### Crystals that contain cadmium screened by band gap

Among 13 crystals that contain cadmium, a crystal with a band gap of 0.6 eV, within 0.1 eV, was sought. Candidates were calculated one after another with HSE03 in VASP 6.6.1. Structural relaxation had been carried out earlier with a different method, PBEsol.

The candidates and their known values of mean atomic mass were as follows.

```
candidate       structure  mean atomic mass (u)
Cd2AsI                R3m                 106.7
CdTe          zinc blende                 120.0
CdP2               Pna2_1                  58.1
Cd2HgTe2Se          I-4m2                 126.6
CdN2               Pna2_1                  46.8
Zn2Ga2CdO6            R3m                  43.5
Cd8Se3S5             P3m1                  81.0
MgSc2In2CdO8           Pm                  41.7
Li6CdBr8            Fm-3m                  52.9
Cd2TeSe               R3m                 107.8
Zn3Cd2Te5             R3m                 105.9
Al2CdS4               I-4                  42.1
HfCd2SnO6              R3                  61.8
```

For crystals that contain cadmium, earlier results showed that the band gap was mostly smaller where the mean atomic mass was higher. The search made use of this. The first candidate was Cd2TeSe, with a band gap of 0.9 eV. This was too high, so a crystal with a higher mean atomic mass came next: CdTe, with 120.0 u. It gave 1.4 eV. The result for CdTe moved away from the target, against the rule of thumb, so the mean atomic mass was not all that counted. The search went on. A result that high called for a higher mean atomic mass. The next candidate, Cd2HgTe2Se, with a mean atomic mass of 126.6 u, gave 0.6 eV. This crystal met the tolerance, and the search stopped after three runs.